## A crystal with the wanted minimum direct gap among crystals of space group R3m

I looked for a minimum direct gap of 0.742 eV, within 0.080 eV, among 13 crystals of space group R3m. Each candidate was calculated in turn, using PBE+D3 in CP2K.

The table lists the mean nearest-neighbour distance of every candidate. These values come from earlier calculations.

| candidate | mean nearest-neighbour distance (Å) |
|---|---|
| InSe | 2.6751 |
| Al5In2As5P2 | 2.4558 |
| GaAlP2 | 2.3723 |
| AlGa6As4P3 | 2.4147 |
| KBrO3 | 1.9600 |
| AlBP2 | 2.0797 |
| In2SeS | 2.6101 |
| Al5Sb4P | 2.5832 |
| AuSbSeS | 2.4350 |
| LaCuNCl | 2.0539 |
| HgPbSe2 | 2.7262 |
| Si4PbC5 | 1.9052 |
| CuTeCN | 1.5808 |

I chose by mean nearest-neighbour distance. In earlier results for crystals of space group R3m, crystals with a larger mean nearest-neighbour distance mostly have a smaller minimum direct gap. The first candidate was Si4PbC5. Its minimum direct gap came out at 1.722 eV. The value was too high, so the next candidate needed a larger mean nearest-neighbour distance. GaAlP2 has 2.3723 Å. Its result was 1.812 eV. With GaAlP2 the result moved the wrong way. So mean nearest-neighbour distance isn't the only factor. I continued from there. As the last result is too high, we pick HgPbSe2, whose mean nearest-neighbour distance of 2.7262 Å is larger, and find 0.756 eV. This one fits, so I stopped here.